# Which of the crystals that contain yttrium has the mean nearest-neighbour distance we are after?

In this exercise, we search 9 crystals that contain yttrium for one with a mean nearest-neighbour distance of 3.3100 Å, to within 0.0300 Å. Each candidate is calculated separately with optB86b-vdW in VASP. The following table gives the known mean atomic mass for each candidate.

```
candidate	structure	mean atomic mass (u)
Y3Mg2Sn	P-3m1	72
YCu	CsCl type	76
YRh	CsCl type	96
Y3AlO	Pm-3m	62
Y2Te2S	P-6m2	93
YSn3	Cu3Au type	111
YScN2	P4/mmm	40
Y3GaO	Pm-3m	70
LaYV2O8	I-4	38
```

To choose the next candidate, we use a trend seen in earlier results for crystals that contain yttrium: those with a higher mean atomic mass mostly have a larger mean nearest-neighbour distance.

For Y2Te2S, our first candidate, the calculation gives 2.8864 Å. Since we are below the target, we move to a higher mean atomic mass and try YSn3, with a mean atomic mass of 111 u. This gives 3.3127 Å. We are within the tolerance now, so the search stops here with this crystal after two runs.